This search uses PBEsol in Quantum ESPRESSO to find the biaxial strain in the (11-20) plane at which SiO2 (P3_221) reaches a volume per atom of 12.95 Å³ within 0.04 Å³. The calculations can only be run at the following settings: -1.5, -0.75, 0, +0.75 and +1.5 %.

A first run at 0 % returns 12.78 Å³. The result so far is too low. Since stretching a crystal usually gives it more volume, the next setting should lie on the side that corrects this, so we ran +1.5 %, which gave 13.15 Å³. A linear estimate from the last two runs puts the target at roughly +0.69 %. The nearest setting available is +0.75 %, and the run there yields 12.95 Å³. The value is within the tolerance, which completes the search after three runs.